Among 13 crystals that contain copper, one with a band gap of 1.661 eV, within 0.060 eV, is sought. Candidates are calculated one at a time with DD-RSH-CAM in the unnamed code. Before these calculations, all structures had been relaxed with HSE06.

The candidates and their known mean atomic mass are as follows:

```
candidate           mean atomic mass (u)
Ga2CuPS2 (I-4m2)                    49.7
Ga4Cu2P2SeS3 (C2)                   53.6
Ga4Cu2P2Se3S (C2)                   61.4
Y4Cu4Se3SO4 (I4mm)                  58.9
InCuO2 (R-3m)                       52.6
YCuSeO (P4/nmm)                     61.9
ScIn2Cu3O6 (C2/m)                   46.8
YCuSO (P4/nmm)                      50.1
GaCuSe2 (I-42d)                     72.8
Y4Cu4SeS3O4 (I4mm)                  53.1
GaInCu2S4 (I-4)                     55.0
CuScO2 (R-3m)                       35.1
Ga2CuPSeS (C222_1)                  57.5
```

The choice is guided by earlier results for crystals that contain copper: where the mean atomic mass is higher, values of band gap are mostly lower.

Calculated first, Ga4Cu2P2SeS3 gives 1.808 eV.

This is more than the target, which points toward a higher mean atomic mass. GaInCu2S4, with 55.0 u, gives 2.248 eV.

The result for GaInCu2S4 moved away from the target, against the rule of thumb, so the mean atomic mass is not all that counts. The search goes on. Being too high, this calls for a candidate with a mean atomic mass that is higher. Ga4Cu2P2Se3S, at 61.4 u, gives 1.624 eV.

Being close enough to 1.661 eV, this crystal ends the search.